**Tuning the volume per atom of CaS (rock salt) by biaxial strain in the (001) plane**

At which biaxial strain in the (001) plane does CaS (rock salt) have a volume per atom of 23.35 Å³? Tolerance 0.06 Å³. Runs use PBE in GPAW 26.7.0. The available settings are -1.5, -0.75, 0, +0.75 and +1.5 %. Nothing in between can be run.

Started at +1.5 %. Result: 23.93 Å³. The result is too high. From physics, stretching a crystal usually gives it more volume. So the search goes to 0 %. It gives 23.36 Å³. Close enough to 23.35 Å³. Search done after two runs.